The biaxial strain in the (010) plane is sought at which the in-plane stress of KScSn2O6 (Pmm2) comes to 1.6 GPa, to within 0.3 GPa. Runs use PBE with VASP. The entries for this crystal cover -1.5, -0.75, +0.75 and +1.5 % and no other settings.

The first run, at -1.5 %, gives -3.0 GPa.

The last result is too low. As more stretching needs more tensile stress, the next candidate is +0.75 %, whose run gives 1.4 GPa.

This is within the tolerance of the target, and the search ends after two runs.